### Searching crystals that contain caesium for a given volume per atom

Which of 13 crystals that contain caesium has a volume per atom of 30.69 Å³, within 1.00 Å³? The volume per atom is calculated with PBE in VASP, one candidate at a time. Known mean atomic mass of the candidates:

\begin{tabular}{lrr}
\hline
candidate & structure & mean atomic mass (u) \\
\hline
CsPbBr3 & I4/mcm & 116.0 \\
CsAuSe & Cmcm & 136.3 \\
Cs2GeF6 & Fm-3m & 50.3 \\
CsMgBr3 & P6\_3/mmc & 79.4 \\
CsTlI2 & P-3m1 & 147.8 \\
CsGeCl3 & cubic perovskite & 62.4 \\
CsTlAs2F12 & P-1 & 44.7 \\
CsScW2O8 & P-3m1 & 56.1 \\
Cs2Se & Pnma & 114.9 \\
Cs3BiSbBr9 & P3m1 & 103.5 \\
CsRbTiCl6 & F-43m & 53.2 \\
Cs4IBr3 & Im-3m & 112.3 \\
CsRbVF6 & F-43m & 42.6 \\
\hline
\end{tabular}

In earlier results for crystals that contain caesium, mean atomic mass and volume per atom mostly rise together. A candidate with a higher mean atomic mass is therefore expected to have a larger volume per atom.

First: Cs3BiSbBr9. Result: 41.52 Å³.

The result exceeds the target, so a crystal with a lower mean atomic mass follows. CsMgBr3, with 79.4 u, gives 35.05 Å³.

The last two results, joined by a straight line, reach the target at a mean atomic mass of about 63.2 u. Of those left, CsGeCl3 (62.4 u) is closest. It gives 30.44 Å³.

This is the crystal that was looked for, so the search ends.